# Searching nitrogen interstitials in crystals that contain nickel for a wanted defect formation energy

Among 9 nitrogen interstitials in crystals that contain nickel, which one reaches a defect formation energy of −0.455 eV within 0.090 eV? The defect formation energy is calculated for a single candidate at a time, using PBEsol in the unnamed code. For each candidate, the maximum shift of a host atom is available from previous calculations and is listed below.

\begin{tabular}{lrrr}
\hline
candidate & crystal structure & defect & max. shift of a host atom (Å) \\
\hline
Al7Ni & C2/m & N interstitial, cell of 33 atoms & 0.163 \\
AlNi & CsCl type & N interstitial, cell of 33 atoms & 0.397 \\
NiB & Cmcm & N interstitial, cell of 25 atoms & 0.617 \\
Fe2Ni & Immm & N interstitial, cell of 28 atoms & 0.139 \\
Al3NiPt & Cm & N interstitial, −0.5\% biaxial strain in the (11-20) plane, cell of 31 atoms & 0.299 \\
NiSi & P2\_13 & N interstitial, cell of 33 atoms & 0.579 \\
NiPdSi2 & Pmn2\_1 & N interstitial, cell of 33 atoms & 0.762 \\
ScNi2 & cubic Laves & N interstitial, cell of 25 atoms & 0.498 \\
CoNi3Si8 & Cmmm & N interstitial, cell of 25 atoms & 0.321 \\
\hline
\end{tabular}

Earlier results for nitrogen interstitials in crystals that contain nickel show that those with a larger maximum shift of a host atom mostly have a higher defect formation energy, and we use this to guide the choice. The N interstitial in ScNi2 goes first, with a defect formation energy of −0.084 eV. To bring the result down, we choose the N interstitial in AlNi, whose maximum shift of a host atom is smaller at 0.397 Å. The calculation gives 1.546 eV. The rule of thumb fails for the N interstitial in AlNi, whose result lies further from the target. So the maximum shift of a host atom is not all that counts. We continue. To bring the result down, we choose the N interstitial in Fe2Ni, whose maximum shift of a host atom is smaller at 0.139 Å. The calculation gives −0.415 eV. Its value matches the target of −0.455 eV within the tolerance, so this is the crystal the search was meant to find.